## Effect of pressure on the lattice parameter a of Nb2W2Se7S (P3m1)

The aim is to find the pressure at which the lattice parameter a of Nb2W2Se7S (P3m1) reaches 3.2427 Å, within 0.0040 Å. This is determined by calculations with PBE+D3(BJ) in the unnamed code. The setting can take only the values 0, 2, 4 and 8 GPa, and no others are available for calculation.

The initial run is made at 0 GPa and gives 3.3294 Å. At this stage the result was too high. It is known that pressure usually shortens the lattice parameters. Accordingly, the search moved to 4 GPa, where the calculated value was 3.2837 Å. The straight line through the two most recent points crosses the target at about 7.6 GPa. A run at 8 GPa, the nearest available setting, gives 3.2453 Å. As this is within the tolerance of the target value, no further runs were made. The search required three runs.